For Ta3Nb3C2N4 (Cm), we look for the pressure that brings the density to 12.039 g/cm³, allowing a tolerance of 0.010 g/cm³. Each run is a calculation with PBEsol in the unnamed plane-wave code. It is worth stating the constraint explicitly: the only settings available for runs are 0, 2.5, 5 and 7.5 GPa.

The first run, at 0 GPa, gives 11.785 g/cm³.
The value so far is too low. Since pressure raises the density, the next setting should lie on the side this indicates, and so we take 2.5 GPa, which gives 11.870 g/cm³.
A straight line through the last two runs reaches the target at about 7.5 GPa. The nearest available setting is 7.5 GPa, and it gives 12.034 g/cm³.
That lies within the tolerance of the target, so the search ends here.